Biaxial strain in the (0001) plane as a control on the strain normal to the plane of Ga3AsN2 (P3m1)

The aim is to find the biaxial strain in the (0001) plane at which Ga3AsN2 (P3m1) attains a strain normal to the plane of 0.274 %, to within 0.060 %. Calculations with PBEsol in VASP 6.6.1 provide the answer. We restrict the runs to -1, -0.5, +0.5 and +1 %, and no intermediate settings are computed.

Starting at +1 %, we find −0.576 %. The current result is too low, and a crystal that is stretched in a plane usually gets thinner across it. The next run therefore uses +0.5 % and yields −0.301 %. The two most recent runs define a straight line that meets the target at about −0.55 %. The run at −0.5 %, the nearest available setting, gives 0.286 %. This meets the target of 0.274 % within the tolerance, so no further runs are needed.